### A search of crystals of space group P6_3/mmc for a chosen density

The aim is to identify, among 9 crystals of space group P6_3/mmc, a crystal with a density of 13.2 g/cm³ within 0.4 g/cm³, calculating the density of one candidate after another with LDA in the unnamed code.

The mean atomic mass of every candidate is already known and is listed below.

| candidate | mean atomic mass (u) |
|---|---|
| BaVS3 | 56.89 |
| EuMg2Cu9 | 64.37 |
| AlCuS2 | 38.66 |
| VC | 31.48 |
| Os3Ge | 160.83 |
| Ru3Mo | 99.79 |
| SrMg2 | 45.41 |
| MnCoGe | 62.17 |
| Mo3Ge | 90.12 |

For crystals of space group P6_3/mmc, earlier calculations indicate that where the mean atomic mass is higher, the density is mostly higher as well. This trend steers the search.

Starting with MnCoGe, the calculation gives 9.2 g/cm³. Since the result lies below the target, the next candidate should have a higher mean atomic mass. The crystal Mo3Ge, with 90.12 u, gives 10.2 g/cm³. As the result is too low, the search moves to a higher mean atomic mass and takes Ru3Mo (99.79 u), which comes out at 12.2 g/cm³. To bring the result up, a crystal with a higher mean atomic mass is needed, and Os3Ge, with a mean atomic mass of 160.83 u, gives 19.3 g/cm³. The search ends here without a match. Taken together, the results so far and the rule that guided the search place the mean atomic mass of the wanted crystal between 99.79 u and 160.83 u, yet none of the untried candidates falls in that range. The closest value found was that of Ru3Mo, at 12.2 g/cm³.